Finding the biaxial strain in the (100) plane that gives Ge2TeS (Cm) a chosen band gap

This section looks for the biaxial strain in the (100) plane that gives Ge2TeS (Cm) a band gap of 0.19 eV, allowing a tolerance of 0.02 eV. The calculations were carried out with G0W0@PBE in VASP 6.6.1. Prior to the calculations reported here, each structure was relaxed with LDA. The calculations were limited to the settings -2.25, -1.5, -0.75 and 0 %. Any answer therefore refers to one of these values rather than to a point in between.

At 0 %, the first calculation gives 0.49 eV.

The first run used the setting at one end of the available range, and the value it gave was too high. This meant that only the settings on one side of it were left to try, so the next run used -1.5 %, which gave 0.39 eV.

Moving in the same direction but further, to -2.25 %, gives 0.18 eV.

As this falls within the tolerance, no further runs were needed.